### Searching crystals of four elements for a wanted elastic constant C44

In this part we want to find which of 11 crystals of four elements has an elastic constant C44 of 108.2 GPa, within 4.0 GPa. The elastic constant C44 is calculated for one candidate at a time with PET-MAD-S 1.6 in UPET 0.3.1. The table below lists the volume per atom of each candidate, taken from earlier calculations.

| candidate | volume per atom (Å³) |
|---|---|
| Ga2InAu3C3 (P-62m) | 16.052 |
| Mg4Hg2Te3Se3 (P3m1) | 30.739 |
| TaNbS2F4 (P4/mmm) | 19.424 |
| CuAuSnSb (P3m1) | 21.071 |
| Ga5InSb4As2 (P3m1) | 27.813 |
| Hf2ZnGeP4 (I-4) | 22.838 |
| CdGePbS4 (I-4) | 28.355 |
| Zn5Te2Se2S (R3m) | 24.338 |
| MgPb3Te2Se2 (R3m) | 30.028 |
| ScAl2GaN4 (R3m) | 9.293 |
| Ti4InSnC2 (P-6m2) | 14.986 |

Our choice was guided by earlier results for crystals of four elements, where those with a larger volume per atom mostly have a lower elastic constant C44.

First we calculated Mg4Hg2Te3Se3: 12.1 GPa. Since this is too low, the next candidate should have a smaller volume per atom. We chose Ti4InSnC2 (14.986 Å³) and got 91.1 GPa. Following a straight line through the last two points, the target should be at a volume per atom of roughly 11.576 Å³. ScAl2GaN4 (9.293 Å³) is the closest remaining candidate, and it gives 135.3 GPa. In the end the search came up empty. To hit 108.2 GPa, we would need a crystal whose volume per atom is between 9.293 Å³ and 14.986 Å³, going by the trend in our results and the rule we followed. There is no untried candidate in that range, so we stopped after three runs. The closest value we saw was 91.1 GPa, for Ti4InSnC2.